Question: which of 13 crystals of space group R3m that contain arsenic reaches a bulk modulus of 50.5 GPa, within 3.0 GPa? Candidates are taken one by one and calculated with SevenNet-l3i5 in SevenNet. The mean nearest-neighbour distance of each candidate is known from earlier calculations:

```
candidate,mean nearest-neighbour distance (Å)
Al8Sb3AsP4,2.455
In5Sb4As,2.816
ZnSnAs2,2.541
GaBSbAs,2.238
Al5As2P3,2.396
B5As4P,2.050
Al2AsP,2.404
Ga7As5N2,2.252
TiCrAsC,2.165
Al2Ga3AsP4,2.385
In4AsP2N,2.439
AlGa4AsP4,2.387
B5SbAs4,2.092
```

The choice is guided by a trend seen earlier for crystals of space group R3m that contain arsenic. Those with a larger mean nearest-neighbour distance mostly show a lower bulk modulus.

For Al2AsP, the first candidate, the result is 77.5 GPa. That is above the target, so the next candidate has a larger mean nearest-neighbour distance: ZnSnAs2, at 2.541 Å. It gives 49.5 GPa. The result is within the tolerance. This is the crystal we were searching for.